We search 11 crystals of space group Pmc2_1 for a minimum optical phonon frequency of 57 cm⁻¹, allowing a tolerance of 2 cm⁻¹. Each candidate is treated individually with VASP at the PBEsol level.

For each candidate, the bulk modulus has been determined in earlier calculations. These values are collected below.

\begin{tabular}{lr}
\hline
candidate & bulk modulus (GPa) \\
\hline
ZnBeTe2 & 55.06 \\
PdPtSi2 & 183.85 \\
GaAlSb2 & 53.06 \\
NiRuSi2 & 210.10 \\
TiWO5 & 31.19 \\
MgZnO2 & 132.79 \\
CoPtSi2 & 206.71 \\
ZrIr2MoSi2 & 250.18 \\
AlTlPN & 94.80 \\
GaNi2Bi & 112.22 \\
AlBAsN & 149.67 \\
\hline
\end{tabular}

Among crystals of space group Pmc2_1, previous calculations indicate that a higher bulk modulus generally accompanies a higher minimum optical phonon frequency, and the selection is made accordingly.

Calculation of the minimum optical phonon frequency of GaAlSb2, the first candidate, gives 40 cm⁻¹. This result is too low, so a crystal with a higher bulk modulus is chosen next: GaNi2Bi, with a bulk modulus of 112.22 GPa. It gives 58 cm⁻¹. Its result meets the target of 57 cm⁻¹, so this is the crystal that was looked for.